# The share of Se replaced by S at which BeSe (zinc blende) reaches a given bulk modulus

Let us ask at what share of Se replaced by S the bulk modulus of BeSe (zinc blende) equals 83.1 GPa, allowing a tolerance of 0.9 GPa. The answer comes from calculations with PBEsol, made in VASP. Only a discrete set of settings can be examined here, namely 0, 25, 50, 75 and 100 %.

Starting at 0 %, we find 79.4 GPa. Because the opening run used a setting at the end of the range and fell short, every remaining candidate lies on a single side of it. We take 50 % next and obtain 87.4 GPa. By a linear estimate from the two latest runs the target lies at about 23 %, so the next run is made at 25 %, the nearest setting available. It gives 83.3 GPa. This lies within the tolerance of the target, so the search ends after three runs.